This memo tracks a search on InSe (P-6m2). The biaxial strain in the (0001) plane is varied until the maximum zone-centre phonon frequency without LO shift is 223.94 cm⁻¹ within 0.70 cm⁻¹. All runs use r2SCAN+D3(BJ) in VASP 6.6.1. The run grid is fixed at -1.2, 0, +1.2 and +2.4 %. Points between these settings cannot be run.

First run, at +2.4 %: 219.85 cm⁻¹.
The first run used a setting at the end of the range. Its result was too low. Only settings on one side remain. The next run uses +1.2 %. It gives 224.35 cm⁻¹.
The result is close enough to 223.94 cm⁻¹. The search ends here, after two runs.